## Locating a required surface energy among films that contain beryllium

Exercise: which of 9 films that contain beryllium has a surface energy of 0.696 J/m², within 0.060 J/m²? The surface energy is calculated with PBE in GPAW, one candidate at a time. Below, mean nearest-neighbour distance for each candidate, taken from earlier calculations.

```
candidate          crystal structure    film  mean nearest-neighbour distance (Å)
BeSiN2(110)                    I-42d   7.2 Å                                1.707
BeGeAs2(11-20)                   R3m   3.9 Å                                2.268
LiBe2GePb(100)                P4/nmm   5.9 Å                                2.417
BeS(110)                 zinc blende   5.2 Å                                2.053
Be2B(111)               antifluorite  10.6 Å                                1.952
CaTiBePb2(100)                P4/nmm   9.0 Å                                2.673
Be2Cd2TeS3(11-20)               P3m1   5.9 Å                                2.271
BeCd2Se2S(010)                  Imm2  18.4 Å                                2.350
K4BeAsP(11-20)                   R3m   5.7 Å                                2.629
```

Earlier results for films that contain beryllium show that a larger mean nearest-neighbour distance mostly goes with a lower surface energy. This guides the choice.

Candidate 1 is K4BeAsP(11-20), which gives 0.231 J/m².

This is too low, so a crystal with a smaller mean nearest-neighbour distance comes next: LiBe2GePb(100), with a mean nearest-neighbour distance of 2.417 Å. It gives 0.466 J/m².

By a straight line through the last two points, the target needs a mean nearest-neighbour distance near 2.210 Å. BeGeAs2(11-20), with 2.268 Å, is closest among the rest and yields 0.550 J/m².

A straight line through the last two results puts the target at a mean nearest-neighbour distance of about 2.009 Å. Of the crystals left, BeS(110) comes nearest (2.053 Å), and it gives 0.664 J/m².

Its value matches 0.696 J/m² within the tolerance, so this is the crystal looked for.